Target: a strain normal to the plane of −0.473 % ± 0.090 % for AgHgAsS3 (Cc), by adjusting the biaxial strain in the (001) plane. Calculations: PET-OMat-S, UPET 0.3.1. Settings available for runs: -1, -0.5, +0.5 and +1 %. Intermediate values are not covered.

Starting at −0.5 %, the result is 0.483 %. The value so far is too high. Since a crystal that is stretched in a plane usually gets thinner across it, the next setting is +1 %, which gives −0.919 %. A straight line through the two latest runs hits the target near +0.52 %, so the next run is at +0.5 %. It gives −0.467 %. That is close enough to the target of −0.473 %, and no further runs are needed.

The following table gives every run from this page in the order it was made.

```
strain (%)  normal strain (%)
−0.5                    0.483
1                      −0.919
0.5                    −0.467
```